Calculations with LDA in CP2K, done for one candidate at a time, are used to find which of 15 crystals that contain gallium has an effective electron mass of 0.09 mₑ, within 0.02 mₑ.

From earlier calculations, the band gap of every candidate is already known, as listed below.

\begin{tabular}{lrr}
\hline
candidate & structure & band gap (eV) \\
\hline
ScAlGaInN4 & Cm & 1.80 \\
GaIn3P4 & Amm2 & 0.48 \\
Sc3GaN4 & P-43m & 1.97 \\
Ga7As2P3N2 & Cm & 0.43 \\
Al2GaIn3P6 & P3m1 & 0.75 \\
GaAlN2 & Pca2\_1 & 3.22 \\
GaAg2BSe2S2 & C2 & 1.10 \\
Ga2In2AsP3 & Pmm2 & 0.49 \\
AlGa4In3N8 & Pm & 0.86 \\
Ga3AlN4 & Cm & 2.52 \\
Ga5SbAs2P2 & Imm2 & 0.45 \\
Al3GaS6 & Cm & 1.59 \\
GaSe & P-6m2 & 0.73 \\
GaInB2N4 & Pm & 0.78 \\
GaInN2 & I-42d & 0.52 \\
\hline
\end{tabular}

Since earlier results for crystals that contain gallium show a larger effective electron mass mostly where the band gap is larger, the candidates are chosen with this in mind. The search begins with Ga3AlN4, which gives 0.22 mₑ. With the value above the target, ScAlGaInN4 is tried next for its smaller band gap of 1.80 eV. The result is 0.51 mₑ. With ScAlGaInN4, the result moved away from the target, so factors other than the band gap play a part. The search goes on. Since the result is too high, the next candidate has a smaller band gap. Ga7As2P3N2, with 0.43 eV, gives 0.07 mₑ. Since the result falls within the tolerance of the target, this crystal is the answer and the search ends.